At which biaxial strain in the (0001) plane does the density of AlBPN (P-6m2) reach 2.486 g/cm³, within 0.006 g/cm³? Calculations with PET-OMat-S+D3(BJ) in UPET 0.3.1 answer this. Calculations can be done at -2.4, -1.6, -0.8 and 0 % and at no other setting.

At 0 %, the first run gives 2.408 g/cm³.
It is known that stretching a crystal usually lowers its density. With the current value too low, the search continues at -0.8 %, which yields 2.447 g/cm³.
A straight line through the two latest results crosses the target near -1.60 %. The closest available setting is -1.6 %, and it yields 2.489 g/cm³.
The result lies close enough to 2.486 g/cm³, so the search stops after three runs.